Target: a density of 5.278 g/cm³ for CrB4 (Immm), give or take 0.050 g/cm³. The setting to find is the share of Cr replaced by Mo. Calculations are done with SevenNet-0 in SevenNet. The available settings are 0, 33.3, 66.7 and 100 %. There are no runs at any other setting.

At 66.7 %, the result is 4.986 g/cm³.

Too low, and one run alone gives no direction. At 100 % the result is 5.297 g/cm³. This lies within the tolerance of the target, and the search is done.